The aim is to find the pressure at which TiSi2 (Fddd) has a volume per atom of 13.119 Å³, to within 0.050 Å³. Calculations use PBEsol in ABINIT. Calculations can be done at 0, 4, 8 and 12 GPa only, which sets the resolution of the answer.

The first run, at 4 GPa, gives 13.443 Å³. So far the result is too high. It is known that pressure lowers the volume per atom. This points to 12 GPa as the next setting, which yields 12.871 Å³. From the last two runs, a linear estimate gives 8.5 GPa. At 8 GPa, the closest available setting, the result is 13.141 Å³. With this, the target is met and the search is complete.

Every run described above appears in the following table, in order of execution.

| pressure (GPa) | volume per atom (Å³) |
|---|---|
| 4 | 13.443 |
| 12 | 12.871 |
| 8 | 13.141 |